## Finding a crystal with a target elastic constant C12 among crystals that contain sulfur

The task is to find an elastic constant C12 of 34.08 GPa, within 2.00 GPa, among 8 crystals that contain sulfur. Candidates are calculated one at a time using revPBE+D3(BJ) in SIESTA. Earlier calculations already provide the volume per atom for every candidate, listed here.

| candidate | structure | volume per atom (Å³) |
|---|---|---|
| Mg3Se2S | I-4m2 | 24.858 |
| ZnAl2S4 | spinel | 17.713 |
| In2SeS | P-3m1 | 27.665 |
| Al2CdS4 | spinel | 19.094 |
| Zn3Se2S | I-4m2 | 21.942 |
| Ga2SeS | P-3m1 | 22.878 |
| Cd3Se2S | I-4m2 | 27.582 |
| CdS | wurtzite | 25.039 |

Earlier results for crystals that contain sulfur show that those with a larger volume per atom mostly have a lower elastic constant C12. This guides the choice of candidates. The calculation for Ga2SeS, the first candidate, yields an elastic constant C12 of 24.28 GPa. The value is short of the target, so we pick Zn3Se2S, whose volume per atom is smaller at 21.942 Å³. The calculation gives 35.02 GPa. The result is close enough to 34.08 GPa, and this crystal completes the search.